At which pressure does the lattice parameter b of PtSi (Pnma) equal 3.56 Å, within 0.01 Å? Calculations with PBEsol in the unnamed code settle it. Settings are fixed in advance. They are 0, 3, 6 and 12 GPa, and runs are possible at these only.

The opening run uses 0 GPa. It yields 3.61 Å. The value so far is too high. It is known that pressure usually shortens the lattice parameters. The next setting is therefore 3 GPa. It gives 3.59 Å.

A straight line through the last two runs reaches the target at about 7.5 GPa. The nearest available setting is 6 GPa. It gives 3.57 Å. That is close enough to 3.56 Å. No further runs are needed.